**The mean nearest-neighbour distance of WMo (Ama2) as a function of share of Mo replaced by Ta: locating a target value**

The aim here is to find the share of Mo replaced by Ta at which the mean nearest-neighbour distance of WMo (Ama2) comes to 2.639 Å, within 0.003 Å. Each step is a PBE calculation run in SIESTA. Calculations are available only at 0, 25, 50, 75 and 100 %, so the answer has to be one of these settings.

A first calculation at 75 % yields 2.651 Å. The value is above the target. With only one point we cannot tell the direction, so we try 100 % as well, which gives 2.666 Å. Fitting a straight line to the last two runs puts the target at about 55 %. We take 50 %, as close as we can get, and find 2.638 Å. We stop here, since 2.638 Å at 50 % lies within the tolerance. This took three runs.

The following table summarises each run in turn, from first to last.

<table>
<tr><th>share replaced (%)</th><th>mean nearest-neighbour distance (Å)</th></tr>
<tr><td>75</td><td>2.651</td></tr>
<tr><td>100</td><td>2.666</td></tr>
<tr><td>50</td><td>2.638</td></tr>
</table>